### Finding the pressure that gives ZnCd5O6 (P-3m1) the wanted band gap

Using r2SCAN+D4 in VASP 6.6.1, we search for the pressure that gives ZnCd5O6 (P-3m1) a band gap of 0.23 eV, within 0.01 eV. The calculations start from structures that had already been relaxed with r2SCAN. Calculations were possible only at 0, 5, 10 and 20 GPa.

At 0 GPa, the first calculation gives 0.16 eV. With the first run at an extreme setting and its value too low, every remaining setting lies on one side of it. Of these, we take 10 GPa next, and it gives 0.28 eV. Going by a straight line through the last two runs, the target lies at about 5.8 GPa. So the next run is at 5 GPa, the nearest possible setting, which gives 0.22 eV. Since the result now agrees with the target within the tolerance, no further runs are needed.